We want the biaxial strain in the (0001) plane at which Mo2SeS3 (P-3m1) has a volume per atom of 18.44 Å³, with a tolerance of 0.04 Å³. Each run is a PBE+D3(BJ) calculation in VASP. The available settings are 0, +1, +2 and +3 %. Values between them cannot be run.

The first setting tried is 0 %, which gives 17.86 Å³.
The next run uses +2 % and gives 18.45 Å³. This choice follows from two facts: the value so far is too low, and stretching a crystal usually gives it more volume.
This is within the tolerance, so the search ends.